Among 10 crystals of space group P31m, we seek one with a band gap of 1.90 eV within 0.10 eV. The band gap is calculated for one candidate at a time with PBE in CP2K. Structural relaxation preceded the present calculations and was carried out with PBEsol. The table below lists the previously known mean atomic mass of each candidate.

\begin{tabular}{lr}
\hline
candidate & mean atomic mass (u) \\
\hline
In6SbAs3P2 & 91.4 \\
Ga3InSb2N6 & 54.3 \\
Y2Ga3InN6 & 48.8 \\
Ga5InN6 & 45.6 \\
Sc2Ga3InN6 & 41.5 \\
B6PN5 & 13.8 \\
Pt6Si2Ge & 144.4 \\
Cd3Hg3TeSe2S3 & 110.1 \\
In6PN5 & 65.8 \\
Sc2AlGa3N6 & 34.2 \\
\hline
\end{tabular}

The choice of the next candidate is informed by earlier results for crystals of space group P31m, in which the band gap tends to be smaller where the mean atomic mass is higher.

1. We begin with In6PN5, for which the band gap comes out as 0.00 eV.
2. This result is too low, so a crystal with a lower mean atomic mass is chosen next: B6PN5, with a mean atomic mass of 13.8 u. It gives 3.62 eV.
3. A straight line through the last two results places the target at a mean atomic mass of about 38.5 u. Among the remaining candidates, Sc2Ga3InN6 (41.5 u) comes closest and gives 1.97 eV.

This crystal is therefore the one sought, and the search ends after three runs.